A lattice thermal conductivity at 300 K of 8.6 W/(m K), with a tolerance of 0.8 W/(m K), is to be found among 15 crystals that contain zinc. Each candidate is calculated separately with PET-OMat-S+D3(BJ) in UPET.

For each candidate, Debye temperature is already known from earlier calculations and is listed here:

```
candidate,structure,elastic Debye temperature (K)
Zn2BeS3,P3m1,413
CsZnAs,P-6m2,208
Zn2HgS3,R3m,261
Zn2TeSe,I-42d,236
Zn3TeS2,P3m1,281
Zn3CdSeS3,R3m,287
CsZnP,P-6m2,234
ZnAgPS4,I-4,235
Zn2BeS3,R3m,415
Zn3CdO4,Pmm2,337
ZnO,wurtzite,407
Zn3BeSeS3,R3m,372
Zn2BeSe2S,Imm2,339
LiZnAs,half-Heusler,408
MgZn2Te2Se,I-4m2,214
```

Previous results on crystals that contain zinc were used as a guide. For these, a higher Debye temperature has mostly been accompanied by a higher lattice thermal conductivity at 300 K.

ZnAgPS4 was calculated first and gives 1.8 W/(m K). As the result is below the target, Zn3TeS2 was chosen next for its higher Debye temperature (281 K). This gives 7.9 W/(m K). This crystal meets the tolerance and is the one that was looked for.